## Locating the share of V replaced by Sn at which VO2 (rutile) attains a target lattice parameter c

We determine the share of V replaced by Sn at which the lattice parameter c of VO2 (rutile) reaches 3.250 Å to within 0.020 Å, using PBE calculations in VASP. The search is restricted to the discrete settings 0, 25, 50, 75 and 100 %.

The first calculation, at 25 %, gives 2.987 Å.

The value so far is below the target. To establish the direction of change, a second run is made at 50 %, returning 3.110 Å.

The last two runs, joined by a straight line, indicate a setting of about 78 %. The nearest available choice is 75 %, returning 3.189 Å.

A linear estimate from the two latest runs gives approximately 94 %. Running at the nearest available setting, 100 %, yields 3.243 Å.

The target is reproduced within the tolerance, and the search terminates at this point.